### Choosing the biaxial strain in the (001) plane that gives TaWMo2 (P2/m) a target strain normal to the plane

For TaWMo2 (P2/m), we look for the biaxial strain in the (001) plane at which the strain normal to the plane comes to 2.27 %, allowing a deviation of 0.20 %. Each run uses PET-OMAD-S in UPET. Calculations are available only at the following settings: -2, -1, +1 and +2 %.

A first calculation at -1 % returns 1.13 %. So far the result is too low. We know that a crystal that is stretched in a plane usually gets thinner across it. Following that, the next run uses -2 % and yields 2.35 %. With this result inside the tolerance, the search ends after two runs. By interpolation, the setting for exactly 2.27 % is about -1.93 %.